This section determines the pressure at which the Fermi velocity of HgO (rock salt) reaches 3.564 ×10⁵ m/s, within 0.020 ×10⁵ m/s. The question is answered by calculations with AM05 in Quantum ESPRESSO. For this purpose, computations are limited to the values 0, 4, 8, 12 and 16 GPa.

A first calculation is carried out at 4 GPa and returns 3.362 ×10⁵ m/s.
The value falls short of the target, but one run gives no indication of the direction to take. A second run at 8 GPa gives 3.441 ×10⁵ m/s.
The last two runs, joined by a straight line, indicate the target at roughly 14.2 GPa. The closest setting that can be used is 16 GPa, where the result is 3.576 ×10⁵ m/s.
The value falls within the accepted tolerance, which brings the search to an end after three runs.

The complete set of runs is given in the table below, in chronological order.

<table>
<tr><th>pressure (GPa)</th><th>mean Fermi velocity (×10⁵ m/s)</th></tr>
<tr><td>4</td><td>3.362</td></tr>
<tr><td>8</td><td>3.441</td></tr>
<tr><td>16</td><td>3.576</td></tr>
</table>